For NaScHf2O6 (I-42m), the task is to find the pressure at which the band gap comes to 3.235 eV, give or take 0.009 eV. The runs were done with optB88-vdW in CP2K 2026.2. The structures were not relaxed with the same method. That step had been done with PBE beforehand. One thing to be aware of is that the setting cannot be varied freely. Runs are possible at 0, 4, 8 and 16 GPa and at no other values.

The first run, at 0 GPa, gives 3.124 eV. Starting at an extreme setting has a useful consequence here: the value was too low, so every remaining candidate lies on the same side. The next run used 8 GPa and returned 3.229 eV. This result is within the tolerance, which ends the search.